Which of the 10 crystals that contain gallium reaches an estimated Vickers hardness of 4.7 GPa, within 0.3 GPa? To answer this, PET-OMat-S calculations in UPET 0.3.1 are run for one candidate at a time. From earlier calculations, the bulk moduli of the candidates are as follows.

```json
[
  {"candidate": "Ga2AsP (P-4m2)", "bulk modulus (GPa)": 65.53},
  {"candidate": "Al5GaAs3P3 (Cm)", "bulk modulus (GPa)": 72.57},
  {"candidate": "GaIn2As2P (Imm2)", "bulk modulus (GPa)": 54.80},
  {"candidate": "Al2GaIn3N6 (P31m)", "bulk modulus (GPa)": 143.64},
  {"candidate": "Ga3InN4 (P3m1)", "bulk modulus (GPa)": 146.85},
  {"candidate": "Ga5B2N7 (R3m)", "bulk modulus (GPa)": 197.52},
  {"candidate": "Ga2In3N5 (Cm)", "bulk modulus (GPa)": 133.95},
  {"candidate": "Al3Ga3As2N4 (Pmm2)", "bulk modulus (GPa)": 117.85},
  {"candidate": "Al3GaSbAs3 (Amm2)", "bulk modulus (GPa)": 58.36},
  {"candidate": "AlGaIn2AsP3 (Pmm2)", "bulk modulus (GPa)": 64.30}
]
```

Among crystals that contain gallium, a higher bulk modulus has mostly gone with a higher estimated Vickers hardness in earlier results. The choice of candidates follows this trend. A first calculation, for Al3Ga3As2N4, yields an estimated Vickers hardness of 8.8 GPa. This is too high, so a crystal with a lower bulk modulus is next: GaIn2As2P, with 54.80 GPa. It gives 4.6 GPa. Its value matches the target of 4.7 GPa within the tolerance, so the search ends here.